Target band gap for ZnGeN2 (Pna2_1): search over thickness of a film with (100) faces

At which thickness of a film with (100) faces does the band gap of ZnGeN2 (Pna2_1) reach 0.97 eV, within 0.01 eV? Calculations with PBE in GPAW answer this. Calculations can be run at 5.5, 8.3, 11 and 13.8 Å and at no other settings.

Starting at 13.8 Å, the result is 0.95 eV.

Result of the first run, at the edge of the range: too low. The search therefore moves to the only side left and runs 11 Å, obtaining 0.98 eV.

With this result inside the tolerance, the search for 0.97 eV is complete.